### Tuning the mean nearest-neighbour distance of Ni6Ge2P (P-62m) by biaxial strain in the (0001) plane

Using VASP with PBEsol, runs at several values of the biaxial strain in the (0001) plane are made until the mean nearest-neighbour distance of Ni6Ge2P (P-62m) is within 0.0010 Å of 2.2951 Å. Runs are available only at the following settings: -1, 0, +1 and +2 %.

The first run, at 0 %, gives 2.2797 Å.

At this point the value is too low. We know that stretching a crystal usually moves its atoms apart. Following that, the next choice is +2 %, and the result is 2.2956 Å. That falls within the tolerance, which completes the search in two runs.